### Screening of crystals with the cubic perovskite structure that contain fluorine for maximum zone-centre phonon frequency without LO shift

The objective is to find, among 8 crystals with the cubic perovskite structure that contain fluorine, a crystal whose maximum zone-centre phonon frequency without LO shift is 311.6 cm⁻¹ within 3.0 cm⁻¹. Each candidate is calculated separately with PBE in Quantum ESPRESSO 7.5. The candidates and their bulk modulus, as obtained in earlier calculations, are listed in the table below.

```
candidate  bulk modulus (GPa)
CsSrF3                   39.1
KMgF3                    66.7
KZnF3                    71.4
CsHgF3                   48.6
CsCaF3                   47.2
RbMgF3                   64.5
KNiF3                    75.5
NaMnF3                   63.6
```

Among crystals with the cubic perovskite structure that contain fluorine, a higher bulk modulus has in earlier results mostly gone with a higher maximum zone-centre phonon frequency without LO shift. The choice of candidates is guided accordingly. The search begins with KNiF3. Its maximum zone-centre phonon frequency without LO shift is calculated as 371.3 cm⁻¹. Since the result exceeds the target, the next candidate should have a lower bulk modulus. This is RbMgF3 (64.5 GPa), which gives 362.6 cm⁻¹. With the result too high, a candidate with a lower bulk modulus is selected, namely CsHgF3 at 48.6 GPa. It yields 313.0 cm⁻¹. This is the crystal in question, and no further candidates are examined.